### Selection from crystals that contain iron for a given longitudinal speed of sound

13 crystals that contain iron are candidates. Target longitudinal speed of sound: 6.11 km/s, within 0.06 km/s. Each is calculated in turn with MACE-MPA-0 in MACE.

Mean nearest-neighbour distance for each candidate, from earlier calculations:

```
candidate    structure  mean nearest-neighbour distance (Å)
Fe3Mo3Sn2         R-3m                                 2.62
FeNi2Pt2          R-3m                                 2.56
Mn2FeCu4Pt        Pmm2                                 2.61
Sr2FeBiO6        Fm-3m                                 2.19
Li2NbFe3O8        R-3m                                 2.03
FeCo6Pt7        P4/mmm                                 2.67
MgFeS2O8          Amm2                                 1.58
MnFe3Ni5Pt3       Pmmm                                 2.54
Fe4CoNi4Pt          Pm                                 2.52
ZrAlFe4           Pmma                                 2.51
FeNi2Ir3Si3       P3m1                                 2.35
Fe3Co4Pt          Cmmm                                 2.47
Fe12PdPt3       I4/mmm                                 2.63
```

Earlier results for crystals that contain iron show that those with a larger mean nearest-neighbour distance mostly have a lower longitudinal speed of sound. This guides the choice.

1. The first candidate, ZrAlFe4, gives 5.91 km/s.
2. The value lies below the target, and a candidate with a smaller mean nearest-neighbour distance is taken: Fe3Co4Pt (2.47 Å), which gives 5.40 km/s.
3. Fe3Co4Pt moved away from the target, against the rule of thumb, so mean nearest-neighbour distance is not all that counts. The search continues. With the result too low, Li2NbFe3O8 is selected for its smaller mean nearest-neighbour distance (2.03 Å). Its calculated value is 6.60 km/s.
4. Linear estimate from the last two results: mean nearest-neighbour distance about 2.21 Å. Closest remaining is Sr2FeBiO6, at 2.19 Å, giving 6.09 km/s.

This crystal lies within tolerance of the target, and the search is complete.